**Screening crystals of space group P-43m that contain phosphorus for a target band gap**

Question: which of 14 crystals of space group P-43m that contain phosphorus has a band gap of 0.6 eV, within 0.1 eV? The band gap is calculated with G0W0@PBE in VASP, one candidate at a time. The structures were relaxed beforehand with PBE, a different method. Below, the mean atomic mass of each candidate, known in advance.

| candidate | mean atomic mass (u) |
|---|---|
| Ga3InP4 | 55.99 |
| Al4Sb3P | 63.02 |
| Sc3BePS4 | 33.68 |
| In4AsP3 | 78.39 |
| NaCaIn3P4 | 59.05 |
| Al3BP4 | 26.96 |
| B4P3N | 18.77 |
| Y4P2S3 | 57.08 |
| GaIn3P4 | 67.26 |
| Al4AsP3 | 34.47 |
| Y3BePS4 | 48.33 |
| Ga4AsP3 | 55.84 |
| AlGa3P4 | 45.01 |
| AlB3P4 | 22.91 |

Earlier results for crystals of space group P-43m that contain phosphorus show that a higher mean atomic mass mostly goes with a smaller band gap, which guides the choice.

1. Al4Sb3P comes first. Its band gap is 1.3 eV.
2. This is too high. The next candidate should have a higher mean atomic mass. In4AsP3, at 78.39 u, gives 0.6 eV.

This crystal is the one the search was looking for.